Finding the thickness of a film with (110) faces that gives AlRh (CsCl type) a chosen work function

The question is which thickness of a film with (110) faces gives AlRh (CsCl type) a work function of 4.845 eV, with a tolerance of 0.006 eV. Runs with PBE in GPAW settle it. We can run the calculation only at 6.4, 8.5, 10.6 and 12.7 Å.

The search opens with a run at 6.4 Å. It yields 4.744 eV. An extreme setting starts the search, and its result falls short of the target. This leaves candidates on one side only. Among them, 8.5 Å comes next and gives 4.799 eV. The direction is correct, yet the step falls short. The next run, at 10.6 Å, lies further on and yields 4.847 eV. Here the result reaches the target of 4.845 eV within the tolerance, and the search ends.